Progress on adjusting share of Co replaced by Ir to bring the bulk modulus of CoSn (P6/mmm) to a target value

At which share of Co replaced by Ir does CoSn (P6/mmm) reach a bulk modulus of 159.7 GPa, within 2.0 GPa? We settle this with HSE06 calculations done in the unnamed code. The calculations can be done at 0, 33.3, 66.7 and 100 % and at no other settings.

At 0 %, the starting point, the result is 148.8 GPa. The first run already used the setting at the end of the range, and its value came out too low. Only settings on one side remain, so the next run used 33.3 %, which gave 155.7 GPa. A straight line through the last two runs reaches the target at about 53 %. The nearest setting available is 66.7 %, and it gives 167.1 GPa. No available setting meets the tolerance. The neighbours 33.3 % and 66.7 % bracket the target of 159.7 GPa, yet both miss it. Of the two, 33.3 % comes closest with 155.7 GPa, and interpolating linearly between them puts the target near 45 %.